**Finding the pressure at which MgAl2C2 (P-3m1) reaches a target volume per atom**

The volume per atom of MgAl2C2 (P-3m1) is to be brought to 10.95 Å³, within 0.03 Å³, by choosing the pressure. The calculations use UPET with PET-OMat-S. Calculations can be done at 0, 2, 4 and 8 GPa and at no other setting.

Starting at 0 GPa, the result is 11.54 Å³. It is known that pressure lowers the volume per atom. With the current value too high, the search continues at 2 GPa, which yields 11.37 Å³. The last two runs, joined by a straight line, point to about 6.9 GPa. At 8 GPa, the nearest setting available, the result is 10.93 Å³. With this value the target of 10.95 Å³ is met, and no further run is needed.